I wanted to find the share of W replaced by Nb at which W3MoS8 (Pmm2) has a lattice parameter a of 3.2260 Å (tolerance 0.0080 Å), so I ran VASP 6.6.1 with rev-vdW-DF2 at several settings. Any run I do has to be at one of 0, 33.3, 66.7 and 100 %, as no other settings are possible.

The first calculation was at 33.3 %. It came out at 3.2083 Å. This was too low. To see which way the value moves, I ran 100 % as well and got 3.2884 Å. Since the runs at 33.3 % and 100 % bracket the target, I went to 66.7 % in between and got 3.2503 Å. I ended without a setting that works. 33.3 % and 66.7 % are adjacent settings whose results bracket 3.2260 Å, yet both miss the tolerance. 33.3 % comes closest at 3.2083 Å, and interpolating linearly puts the target near 47 %.